For 12 crystals of three elements, the net spin moment per atom is computed candidate by candidate with rSCAN in VASP 6.6.1 until one reaches 0.28 μB within 0.02 μB.

From earlier calculations, the candidates have the following densities of states near the Fermi level:

| candidate | DOS within 0.2 eV of the Fermi level (states/eV per atom) |
|---|---|
| CoNiW2 (P4/mmm) | 0.85 |
| Fe3Co2Ni (P-3m1) | 1.14 |
| SrCoO3 (cubic perovskite) | 0.61 |
| VWSb2 (P-6m2) | 0.39 |
| TaCrC2 (R-3m) | 0.34 |
| VPtSi (half-Heusler) | 0.67 |
| NdAu2Si2 (I4/mmm) | 0.75 |
| CoAu2Sn (Heusler) | 0.51 |
| TiTaCo2 (P4/mmm) | 0.81 |
| Al2CoCu (P-6m2) | 0.33 |
| TaCrC2 (P4/mmm) | 0.21 |
| TiAlCo2 (P4/mmm) | 0.31 |

The selection is guided by earlier results for crystals of three elements: in these, density of states near the Fermi level and net spin moment per atom mostly increase together.

1. The first candidate, NdAu2Si2, gives a net spin moment per atom of 0.65 μB.
2. Since the result is too high, the next candidate has a lower density of states near the Fermi level. CoAu2Sn, with 0.51 states/eV per atom, gives 0.52 μB.
3. This is above the target, so the next candidate has a lower density of states near the Fermi level: VWSb2, with a density of states near the Fermi level of 0.39 states/eV per atom. It gives 0.27 μB.

The crystal therefore matches the target of 0.28 μB within tolerance, after three runs.